## A crystal with a prescribed lattice parameter a from among crystals of the NiAs type

Which of 13 crystals of the NiAs type reaches a lattice parameter a of 3.982 Å, within 0.050 Å? To answer this, I computed the lattice parameter a of one candidate at a time with PET-OMat-S in UPET 0.3.1. For all candidates the mean atomic mass is available beforehand. I list it in the following table.

| candidate | mean atomic mass (u) |
|---|---|
| BAs | 43 |
| TaCu | 122 |
| TiAs | 61 |
| TiTe | 88 |
| TiS | 40 |
| CoSb | 90 |
| PbS | 120 |
| FeGe | 64 |
| TaSb | 151 |
| AlN | 20 |
| PdPb | 157 |
| NiTe | 93 |
| MnAs | 65 |

For crystals of the NiAs type, previous results indicate that the lattice parameter a is mostly larger when the mean atomic mass is higher. This guided my selection.

1. The first candidate was PbS, for which I obtained a lattice parameter a of 4.161 Å.
2. The value exceeds the target. I therefore chose a candidate with a lower mean atomic mass, namely CoSb (90 u), and obtained 3.876 Å.
3. Drawing a straight line through the two most recent points, I expect the target at a mean atomic mass of roughly 101 u. I therefore calculated NiTe, whose mean atomic mass of 93 u is the closest left, and obtained 4.008 Å.

The crystal thus meets the criterion, and the search was complete after three runs.